Picking a crystal by Debye temperature among crystals of space group Cmmm that contain platinum

Task: among 8 crystals of space group Cmmm that contain platinum, find one with a Debye temperature of 316 K, within 2 K. Each candidate is calculated separately with EAM in LAMMPS.

For each candidate, the volume per atom was obtained in earlier calculations. The values are collected here.

```json
[
  {"candidate": "Fe7NiPt8", "volume per atom (Å³)": 12.81},
  {"candidate": "Co2PdPt", "volume per atom (Å³)": 12.95},
  {"candidate": "FeCo5Pt6", "volume per atom (Å³)": 12.86},
  {"candidate": "Fe2CoPt", "volume per atom (Å³)": 11.92},
  {"candidate": "Co2NiPt", "volume per atom (Å³)": 11.76},
  {"candidate": "FeNi2Pt", "volume per atom (Å³)": 11.45},
  {"candidate": "Fe2Ni9Pt", "volume per atom (Å³)": 11.11},
  {"candidate": "CoNi2Pt", "volume per atom (Å³)": 11.60}
]
```

Earlier results for crystals of space group Cmmm that contain platinum show that those with a larger volume per atom mostly have a lower Debye temperature, and this guides the choice. We start with Fe2CoPt. Its Debye temperature comes out as 273 K. That is too low, so the next candidate should have a smaller volume per atom: Fe2Ni9Pt, with 11.11 Å³. It gives 394 K. Taking a straight line through the last two points, the target falls at a volume per atom of about 11.63 Å³. Nearest among the rest is CoNi2Pt at 11.60 Å³, giving 323 K. From a linear estimate based on the last two results, the target lies near a volume per atom of 11.65 Å³. We take Co2NiPt (11.76 Å³) and get 317 K. Here the search ends, since this is the crystal we wanted.